This section describes a search over 13 crystals with the fcc structure. The target is a bulk modulus of 112.5 GPa, with a tolerance of 10.0 GPa, and each bulk modulus is computed with CHGNet 0.3.0 in the chgnet package, one candidate at a time. We start from results that are already available. Earlier calculations give the following values of mean nearest-neighbour distance for the candidates.

```
candidate  mean nearest-neighbour distance (Å)
Ti                                       2.911
Co                                       2.478
Ir                                       2.741
Ru                                       2.703
Pd                                       2.795
Al                                       2.859
Cu                                       2.558
Ag                                       2.941
Hf                                       3.164
Ac                                       4.006
Rh                                       2.720
Zr                                       3.211
Y                                        3.598
```

In crystals with the fcc structure, as earlier results show, the bulk modulus mostly decreases as the mean nearest-neighbour distance becomes larger. This served as our guide in the search.

We start with Ir, which gives 350.5 GPa. Too high, so we move to a larger mean nearest-neighbour distance. The candidate Ac has 4.006 Å and gives 24.6 GPa. A linear estimate from the last two results gives a mean nearest-neighbour distance of about 3.665 Å. The closest remaining candidate is Y, at 3.598 Å. It gives 39.5 GPa. Too low, so we move to a smaller mean nearest-neighbour distance. The candidate Zr has 3.211 Å and gives 95.8 GPa. The next candidate is chosen with a straight line through the last two results, which meets the target at a mean nearest-neighbour distance of about 3.096 Å. This is closest to Hf (3.164 Å), which gives 111.8 GPa. That matches the target of 112.5 GPa, and the search stops after five runs.